Searching films that contain boron for a chosen work function

Goal: among 9 films that contain boron, find one whose work function is 5.04 eV within 0.03 eV. Method: PBEsol calculations in the unnamed plane-wave code, one candidate after another.

From earlier calculations, the mean nearest-neighbour distance of every candidate is already known:

```
candidate,crystal structure,film,mean nearest-neighbour distance (Å)
Fe2CoNi3B3(010),–,"8 Å, Co at the surface",2.025
CoRuMoB4(001),–,"12 Å, Ru at the surface",1.956
NbB(001),Cmcm,6.3 Å,2.041
Mg3Al2B10(10-11),–,"11 Å, Al at the surface",1.936
Ta10B3P5C2(11-20),–,"8 Å, C at the surface",2.253
Zr2TiB6(10-11),–,"13 Å, Ti at the surface",2.009
WB3(10-10),R-3m,7.5 Å,1.815
Co3B(001),Pnma,6.5 Å,1.956
CoNiB(010),Ima2,9.8 Å,2.014
```

The choice is guided by earlier results for films that contain boron. In these, the crystals with a larger mean nearest-neighbour distance mostly have a smaller work function. Starting with Fe2CoNi3B3(010), we obtain 4.33 eV. The value is short of the target, so a crystal with a smaller mean nearest-neighbour distance comes next. For WB3(10-10), with 1.815 Å, the result is 5.52 eV. Linear estimate from the last two results: mean nearest-neighbour distance about 1.900 Å. The nearest remaining candidate, Mg3Al2B10(10-11) at 1.936 Å, gives 4.43 eV. The search ends here without a match. From the results so far and the rule that guided the search, the wanted crystal should have a mean nearest-neighbour distance between 1.815 Å and 1.936 Å. None of the untried candidates falls in that range. The closest result was that of WB3(10-10), at 5.52 eV.